The task is to find, among 9 crystals that contain zirconium, one with a formation energy of -3.34 eV/atom, give or take 0.08 eV/atom. Candidates are calculated one by one with r2SCAN in VASP 6.6.1. Here are the candidates alongside their mean nearest-neighbour distance, as found in earlier calculations.

```
candidate,structure,mean nearest-neighbour distance (Å)
ZrVN2,R-3m,2.159
ZrSiPb2O6,Amm2,1.918
ZrNbO4,P2_12_12,2.004
SrZrPI,R3m,2.847
ZrHf2GeO8,P2,1.971
ZrTi2TaSi4Ge4,C222,2.595
ZrSiSe,P4/nmm,2.697
ZrHfPb2O6,I4mm,2.134
Zr2Ta3NbN3,Cm,2.175
```

For crystals that contain zirconium, past results indicate that the mean nearest-neighbour distance and the formation energy tend to rise together. A larger mean nearest-neighbour distance therefore points to a higher formation energy, which informs the next choice.

Beginning with ZrNbO4, we obtain a formation energy of -3.21 eV/atom. Since the value is above the target, a crystal with a smaller mean nearest-neighbour distance comes next. ZrHf2GeO8, whose mean nearest-neighbour distance is 1.971 Å, yields -3.29 eV/atom. This is the crystal being sought, so the search ends here.